Selection among crystals that contain silicon by formation energy

Among 11 crystals that contain silicon, we seek a crystal whose formation energy equals −0.51 eV/atom to within 0.10 eV/atom. Candidates are calculated one after the other with SevenNet-l3i5, using SevenNet.

Earlier calculations provide the volume per atom for all candidates. These values are collected below.

| candidate | structure | volume per atom (Å³) |
|---|---|---|
| Cd4SiSnO8 | F-43m | 13.41 |
| GdPdRuSi2 | I-4m2 | 17.06 |
| CdCu2SiSe2S2 | Fmm2 | 21.28 |
| TiSiSnC | P3m1 | 18.72 |
| Si6SnPb | P-42m | 25.08 |
| Si7Ge | R3 | 18.92 |
| Si2GeSnC2 | Imm2 | 15.09 |
| Si3SnO8 | P3 | 17.96 |
| Pt3IrSi4 | Pm | 15.22 |
| HfSiN2O | Cc | 15.34 |
| TiSiGeSnO8 | Imm2 | 10.21 |

In earlier results for crystals that contain silicon, the volume per atom and the formation energy mostly rise together, a larger volume per atom corresponding to a higher formation energy. This trend directs the search. Si3SnO8 is calculated first and gives −2.40 eV/atom. Being below the target, the result points to a crystal with a larger volume per atom. For Si6SnPb, with 25.08 Å³, the calculation gives 0.26 eV/atom. A straight line through the last two results places the target at a volume per atom of about 23.02 Å³. Of the remaining candidates, CdCu2SiSe2S2 comes nearest (21.28 Å³), and it gives −0.45 eV/atom. Since this crystal matches the target of −0.51 eV/atom, the search concludes with it.